# Matching a target lattice parameter c in MgGeN2 (Pna2_1) through the share of Ge replaced by Si

Which share of Ge replaced by Si brings the lattice parameter c of MgGeN2 (Pna2_1) to 4.96 Å, give or take 0.01 Å? The calculations below, done with LDA in VASP, settle it. Runs were only possible at 0, 25, 50, 75 and 100 %, so the answer is limited to those points.

The first run, at 75 %, gives 5.00 Å.

To see which way to go from a value that is too high, a second run at 100 % is needed. It gives 4.96 Å. With that, the target is met within tolerance and no further runs are needed.